Our aim is to find the biaxial strain in the (110) plane at which W (bcc) has a density of 19.78 g/cm³, within 0.02 g/cm³. To this end we carry out a series of PBEsol calculations in VASP. The calculations, however, can be carried out only at -1.5, -1, -0.5 and 0 %, so any answer has to come from among these settings.

Starting at 0 %, we obtain 19.44 g/cm³. We know that stretching a crystal usually lowers its density. With the current value too low, this points us toward -0.5 %, and the run there gives 19.54 g/cm³. A linear estimate from the last two runs places the target near -1.70 %. The nearest setting we can use is -1.5 %, and there the calculation gives 19.77 g/cm³. The result therefore lies close enough to the target of 19.78 g/cm³, and we stop after three runs.